The aim is to find which of 11 crystals of space group P-3m1 has an elastic constant C44 of 184.73 GPa, to within 6.00 GPa. The elastic constant C44 is calculated for one candidate at a time with PET-OMAD-S in UPET 0.3.1. Each candidate's formation energy is already known from earlier work and is given in the table below.

```
candidate  formation energy (eV/atom)
ZrTaN2                          −1.35
Al2CuAg                          0.01
PdPtTe2                         −0.27
SrGa2H2                         −0.47
Zr2HfN3                         −1.97
Cd6SeS5                         −0.53
Hf4Ta2CN5                       −1.54
Cu3Pt2                           0.16
Sn6SeS5                         −0.46
ScIn2N3                         −0.57
LiGaS2                          −0.93
```

For crystals of space group P-3m1, previous results suggest that the elastic constant C44 is mostly lower when the formation energy is higher, and the candidates are chosen with this in mind.

The search starts with ScIn2N3, which gives 86.89 GPa.

The value is below the target. The next candidate has a lower formation energy: Hf4Ta2CN5, at −1.54 eV/atom, which gives 127.11 GPa.

As the result is too low, the search moves to a lower formation energy, choosing Zr2HfN3 (−1.97 eV/atom). This gives 187.02 GPa.

This crystal is therefore the one that was looked for, and no further candidates need checking.